## Searching crystals of space group P3_221 for a target density

The aim was to find, among 10 crystals of space group P3_221, a crystal with a density of 3.21 g/cm³ within 0.20 g/cm³. Calculations used PBE in VASP, one candidate after another.

The table gives the mean atomic mass, known beforehand for all candidates.

\begin{tabular}{lr}
\hline
candidate & mean atomic mass (u) \\
\hline
Te & 127.60 \\
C & 12.01 \\
Hg & 200.59 \\
Al & 26.98 \\
Sb & 121.76 \\
Ge & 72.63 \\
CoO & 37.47 \\
In & 114.82 \\
B & 10.81 \\
LiCl & 21.20 \\
\hline
\end{tabular}

Earlier results for crystals of space group P3_221 show that those with a higher mean atomic mass mostly have a higher density. We used this to guide the choice.

The first candidate is CoO. Its density is 6.57 g/cm³. To lower the result, we chose C, whose mean atomic mass is lower (12.01 u). This gives 3.10 g/cm³. The result lies within the tolerance. This crystal is the one sought for a target of 3.21 g/cm³, found after two runs.